## Search over pressure for the volume per atom of Tl3AsS3 (R3m)

Which pressure brings the volume per atom of Tl3AsS3 (R3m) to 25.031 Å³, within 0.060 Å³? PBEsol calculations in Quantum ESPRESSO are made at several settings to find out. The available settings are limited to 0, 0.5, 1 and 1.5 GPa.

The run at 0 GPa comes first and gives 25.469 Å³. So far the value was too high. The next setting, 0.5 GPa, lies on the side indicated by the fact that pressure lowers the volume per atom. Its result was 25.020 Å³. This is within the tolerance. The search ends after two runs. The runs, interpolated, put exactly 25.031 Å³ at about 0.488 GPa.